Our task concerns TaCoIrRu (Pmmm). We look for the strain along [100] under uniaxial stress at which its transverse strain is -0.552 %, within 0.060 %. The calculations use PBEsol and run in GPAW 26.7.0. Only the following settings can be chosen for a run: -1.6, -0.8, +0.8 and +1.6 %.

Let us start with -1.6 %. The result is 0.619 %. The current value is too high. Here the physics helps, since a crystal that is stretched in one direction usually shrinks across it. The next setting is therefore +0.8 %. It gives -0.294 %. The last two runs define a straight line. That line hits the target near +1.48 %. We run at +1.6 %, the nearest setting, and obtain -0.575 %. That is what we wanted. The target of -0.552 % is reached within the tolerance, and the search ends after three runs.

For reference, the following table collects all the runs in the order we made them.

| strain (%) | transverse strain (%) |
|---|---|
| -1.6 | 0.619 |
| 0.8 | -0.294 |
| 1.6 | -0.575 |